Share of N replaced by C and the distance to the site's neighbours of Li2MnN2 (P-3m1)

The task for Li2MnN2 (P-3m1) is to find the share of N replaced by C that brings its distance to the site's neighbours to 1.980 Å, within 0.002 Å, using r2SCAN calculations in the unnamed plane-wave code. Runs can be done at 0, 4.17, 6.25 and 12.5 % only.

Starting point 4.17 % yields 2.008 Å. That is too high, and one run does not show which way to move, so a second run goes at 12.5 %. It gives 2.016 Å. Moving away from the target means going back. At 0 %, on the other side, the result is 1.980 Å. This meets the tolerance. Search finished.